We ask at which share of Mg replaced by Cd the volume per atom of MgZnO2 (R-3m) reaches 10.4 Å³, within 0.1 Å³. We answer this with SevenNet-l3i5 calculations in SevenNet 0.13.0. Calculations are available only at 0, 25, 50, 75 and 100 %.

The first run, at 75 %, gives 11.5 Å³.

This value is too high. One run does not show the direction, so we try 25 %. It gives 10.5 Å³.

It matches 10.4 Å³ within the tolerance. The search ends after two runs.